Calculations with MACE-MPA-0 in MACE 0.3.16 were made to find at which share of Si replaced by Ge the lattice parameter a of CoNi2Si6 (Immm) would come to 3.99 Å, with a tolerance of 0.01 Å. No settings other than 0, 33.3, 50, 83.3 and 100 % could be used for the runs.

At 50 %, the first calculation yielded 3.95 Å.
As the result lay below the target and the direction was not yet known, a second run was made at 0 %. This gave 3.83 Å.
The value had moved away from the target, so the next run went the other way, to 83.3 %, and gave 4.01 Å.
No setting met the tolerance. The target of 3.99 Å fell between the results for the adjacent settings 50 % and 83.3 %, of which 83.3 % came closer with 4.01 Å. Linear interpolation placed the target at about 72 %.